The aim was to find which of 10 crystals of space group P31m had a band gap of 2.5 eV, within 0.2 eV. The band gap was calculated for one candidate at a time with PBE0@PBE in GPAW. The structures used here had first been relaxed with r2SCAN. The mean atomic mass of every candidate was already known and is listed below.

```
candidate    mean atomic mass (u)
AlGa5N6                        38
Ca6Sb3Br2Cl                    67
Ca6P3Br2Cl                     44
Mg3Zn2CdTe6                    90
Lu2Y3AlO9                      53
Ca6As3Br2Cl                    55
Cd12TeSe2S9                    80
MgZn2Cd3O6                     49
Ca6Bi3Br2Cl                    89
LuY3Al2O9                      43
```

Candidates were chosen using a trend seen in earlier results for crystals of space group P31m, where a higher mean atomic mass mostly came with a smaller band gap.

The search started from Ca6As3Br2Cl, which gave 3.1 eV.

The result was above the target, and the next candidate was chosen with a higher mean atomic mass. This was Ca6Sb3Br2Cl (67 u), which gave 2.7 eV.

The value was within the tolerance, so this crystal was taken as the result of the search.